Among 16 crystals that contain tungsten, we looked for one with a formation energy of −0.20 eV/atom, allowing 0.04 eV/atom, and evaluated the candidates one by one with MACE-MPA-0 in MACE 0.3.16.

Earlier calculations provide the mean nearest-neighbour distance for the candidates, as summarised in the table.

```
candidate   structure  mean nearest-neighbour distance (Å)
ZrNb2WN4           Cm                                2.186
Co3Pt2W5       P4/mmm                                2.643
Ta2WN3            R32                                2.204
Ti2NiWSi4          Pm                                2.408
Nb3Pt4WSi4         Pm                                2.473
CoW7            Im-3m                                2.723
Ti2WGe6          C222                                2.655
TiIrRuW          P4mm                                2.549
VWCN              R3m                                2.064
TaWN2            P3m1                                1.976
Ga2WB2           Imm2                                2.020
Pt2W3Si4         C2/m                                2.573
WMo7             P2/m                                2.729
CoW6Mo          P-6m2                                2.710
Zr4WC5           R-3m                                2.302
TaWMo2P4         Pmm2                                2.443
```

For crystals that contain tungsten, earlier results show a higher formation energy mostly where the mean nearest-neighbour distance is larger, so this trend guides the search.

The first candidate is Zr4WC5, whose formation energy comes out as −0.69 eV/atom.

The result is under the target, so the next choice was Co3Pt2W5, with its larger mean nearest-neighbour distance of 2.643 Å. It gives −0.05 eV/atom.

A straight line through the last two results puts the target at a mean nearest-neighbour distance of about 2.563 Å. Of the remaining candidates, Pt2W3Si4 (2.573 Å) comes nearest, and it gives −0.18 eV/atom.

With this the target of −0.20 eV/atom is met within the tolerance, and this crystal is the answer.